### Pressure required for a given volume per atom of Zr4AlN3 (P6_3/mmc)

For Zr4AlN3 (P6_3/mmc), the pressure is varied until the calculated volume per atom equals 13.379 Å³ within 0.040 Å³. All runs use PET-OMAD-S in UPET. Calculations are available only at the following settings: 0, 2.5, 5, 7.5 and 10 GPa.

A first calculation at 0 GPa yields 13.926 Å³. With the result too high, the next setting is chosen on the side indicated by physics: pressure lowers the volume per atom. The run at 5 GPa returns 13.550 Å³. A linear estimate from the last two runs places the target near 7.3 GPa. The run is therefore made at 7.5 GPa, the closest available setting, and gives 13.381 Å³. The result agrees with the target of 13.379 Å³ within the tolerance, so no further runs are needed.